### Locating a specified mean nearest-neighbour distance among crystals that contain tin

Target: a mean nearest-neighbour distance of 2.3731 Å, within 0.0300 Å, among 8 crystals that contain tin. Each candidate is calculated with PBEsol in VASP 6.6.1, one after the other. Each candidate's mean atomic mass is available in advance and appears in the table below.

| candidate | mean atomic mass (u) |
|---|---|
| Si8Sn5C (R3m) | 59.30 |
| Hf3Sn (Fm-3m) | 163.55 |
| ZrSn2N4 (R3m) | 54.95 |
| Si3Ge2Sn (Imm2) | 58.04 |
| Ti2SiSnO8 (I-4m2) | 30.88 |
| AuSn (NiAs type) | 157.84 |
| Zn2Cd2GeSnO8 (Pmm2) | 48.21 |
| HfSn3S8 (R-3m) | 65.92 |

Earlier results for crystals that contain tin show that those with a higher mean atomic mass mostly have a larger mean nearest-neighbour distance. The search uses this to choose the next candidate. The first candidate is AuSn, with a mean nearest-neighbour distance of 2.8150 Å. Too high. The next candidate, HfSn3S8, has a lower mean atomic mass of 65.92 u and gives 2.5563 Å. With the value too high, Zn2Cd2GeSnO8 follows, with a lower mean atomic mass of 48.21 u. It yields 1.9917 Å. Linear estimate from the last two results: a mean atomic mass of about 60.17 u. Nearest candidate left: Si8Sn5C, with 59.30 u, giving 2.3892 Å. That is within the tolerance, which ends the search with this crystal.